The search looks among 12 films that contain boron for one with a surface energy of 3.39 J/m², to within 0.10 J/m². Candidates are calculated one after the other with LDA in CP2K. The candidates and their mean nearest-neighbour distance, as found in earlier calculations, are as follows.

<table>
<tr><th>candidate</th><th>crystal structure</th><th>film</th><th>mean nearest-neighbour distance (Å)</th></tr>
<tr><td>Al2In2BAs5(010)</td><td>Cm</td><td>7.9 Å</td><td>2.308</td></tr>
<tr><td>BAs(110)</td><td>zinc blende</td><td>8.5 Å</td><td>2.013</td></tr>
<tr><td>Ga2BSb2As(100)</td><td>Imm2</td><td>4.0 Å</td><td>2.206</td></tr>
<tr><td>AlBBiAs(11-20)</td><td>R3m</td><td>7.9 Å</td><td>2.195</td></tr>
<tr><td>Co2MoB4(100)</td><td>Immm</td><td>6.0 Å</td><td>1.889</td></tr>
<tr><td>Ni2B(100)</td><td>I4/mcm</td><td>9.8 Å</td><td>2.008</td></tr>
<tr><td>LaB6(110)</td><td>Pm-3m</td><td>11.7 Å</td><td>1.846</td></tr>
<tr><td>AlMoB(001)</td><td>Cmcm</td><td>6.2 Å</td><td>2.132</td></tr>
<tr><td>CoB(001)</td><td>Pnma</td><td>7.8 Å</td><td>1.888</td></tr>
<tr><td>NiB(001)</td><td>Cmcm</td><td>8.9 Å</td><td>1.904</td></tr>
<tr><td>BP(110)</td><td>zinc blende</td><td>16.0 Å</td><td>1.924</td></tr>
<tr><td>MoB(110)</td><td>I4_1/amd</td><td>5.5 Å</td><td>2.023</td></tr>
</table>

Earlier results for films that contain boron show that those with a larger mean nearest-neighbour distance mostly have a lower surface energy. This guides the choice of the next candidate.

First, AlMoB(001) is calculated. Its surface energy is 3.24 J/m².

The value falls short of the target. Next is MoB(110), which has a smaller mean nearest-neighbour distance (2.023 Å), and it gives 3.41 J/m².

This is the crystal the search was looking for, found after two runs.